Which of these 14 crystals of space group P-42m that contain nitrogen has a maximum zone-centre phonon frequency without LO shift of 794 cm⁻¹, within 10 cm⁻¹? To find out, I calculate the maximum zone-centre phonon frequency without LO shift for one candidate at a time with PBEsol in VASP 6.6.1.

Here is the volume per atom of each candidate, as known from earlier calculations:

| candidate | volume per atom (Å³) |
|---|---|
| YAl2GaN4 | 12.4 |
| Y2ScGaN4 | 15.2 |
| ScAlGa2N4 | 11.8 |
| B4AsPN2 | 9.0 |
| Al4SbAsN2 | 16.6 |
| ScAl2BN4 | 10.1 |
| ScAl2GaN4 | 11.6 |
| ScAl2InN4 | 12.5 |
| AlGaB2N4 | 8.2 |
| AlGa2AsN4 | 12.1 |
| YScAl2N4 | 13.1 |
| YAlGa2N4 | 12.6 |
| AlGa2SbN4 | 12.8 |
| ScAlB2N4 | 8.8 |

In earlier results for crystals of space group P-42m that contain nitrogen, the ones with a larger volume per atom were mostly the ones whose maximum zone-centre phonon frequency without LO shift was lower, and that guided the order of the search. The first calculation, for YAl2GaN4, gave 694 cm⁻¹. The value is too low, so the next choice was ScAl2GaN4, whose volume per atom is smaller at 11.6 Å³. It came out at 699 cm⁻¹. Since the result is below the target, I moved to a smaller volume per atom and took ScAl2BN4 (10.1 Å³), which gave 767 cm⁻¹. The linear estimate from the last two results is a volume per atom of about 9.5 Å³. The remaining candidate nearest to that is B4AsPN2, at 9.0 Å³, and it gave 964 cm⁻¹. To answer your question: we did not find a match. The rule guiding the search, together with what we have computed, puts the volume per atom of the wanted crystal somewhere from 9.0 Å³ to 10.1 Å³. None of the candidates we have not yet tried lies in that window. The nearest result was that of ScAl2BN4, with 767 cm⁻¹.